Matching a chosen volume per atom within a set of crystals that contain cadmium

Which of these 8 crystals that contain cadmium reaches a volume per atom of 26.18 Å³, to within 0.50 Å³? To find out, we run PBE calculations in the unnamed plane-wave code, one crystal after another. For every candidate the mean atomic mass is known in advance, as shown here.

```
candidate,mean atomic mass (u)
BaCd3Se4 (P6/mmm),98.81
CdSe (Pmmm),95.69
Cd3Hg2S5 (R3m),89.87
Cd3SeS2 (P4/mmm),80.05
Cd2Cl3 (Pm-3m),66.23
Cd2C (P6/mmm),78.94
Nb3CdB (Pmmm),80.39
Mg5CdO6 (P4/mmm),27.49
```

Among crystals that contain cadmium, a higher mean atomic mass has mostly gone with a larger volume per atom in earlier results, and the search uses this to choose candidates.

Our first calculation is for Cd2C, with a result of 18.94 Å³. Below target. Going to a higher mean atomic mass, we calculate BaCd3Se4 (98.81 u) and get 29.61 Å³. Drawing a straight line through the two latest results, we expect the target near a mean atomic mass of 92.42 u. The closest remaining candidate is Cd3Hg2S5 (89.87 u), which gives 26.36 Å³. Since the value is within the tolerance, this is the crystal the search was meant to find.